# Tuning the volume per atom of Fe6Pd5Pt (P4/mmm) by strain along [100] under uniaxial stress

At which strain along [100] under uniaxial stress does the volume per atom of Fe6Pd5Pt (P4/mmm) reach 13.239 Å³, within 0.004 Å³? This was determined by EAM calculations in LAMMPS. Calculations are available only at -2.4, -1.6, -0.8 and 0 %.

The value obtained at −1.6 %, the starting point, is 13.207 Å³. So far the value is too low. It is known that stretching a crystal usually gives it more volume. The search therefore continues with 0 %, and the result is 13.262 Å³. A linear estimate from the last two results places the target near −0.67 %, so the next run is made at −0.8 %, yielding 13.237 Å³. The value 13.237 Å³ obtained at −0.8 % satisfies the target, so no further runs are required.